**Determination of the share of Ti replaced by Zr required for a target lattice parameter a in TiN (rock salt)**

The aim was to identify the share of Ti replaced by Zr at which TiN (rock salt) has a lattice parameter a of 4.24 Å, within 0.01 Å. To this end, PET-MAD-S 1.6 calculations were carried out with UPET. Runs can be performed only at the settings 0, 6.25, 12.5 and 25 %, and no intermediate values are accessible.

At 6.25 %, a value of 4.27 Å was obtained. A second run at 12.5 % was made to determine the direction, since the first value was too high. It yielded 4.29 Å. The result moved away from the target. A run at 0 %, on the other side, gave 4.24 Å. This result agrees with the target within the tolerance, so that no further runs were required.